# Finding the biaxial strain in the (001) plane that gives SiO2 (rutile) a target in-plane stress

The in-plane stress of SiO2 (rutile) depends on the biaxial strain in the (001) plane, and PET-MAD-S 1.6 runs in UPET 0.3.1 are used to find where it reaches -11.68 GPa, within 1.00 GPa. The set of permitted settings is limited to -2, -1, +1 and +2 %.

At -1 %, the first run yields -5.43 GPa.

The result is too high, and because more stretching needs more tensile stress, the search moves to -2 %. This run gives -11.63 GPa. The result matches the target -11.68 GPa within the tolerance, so no further runs are needed.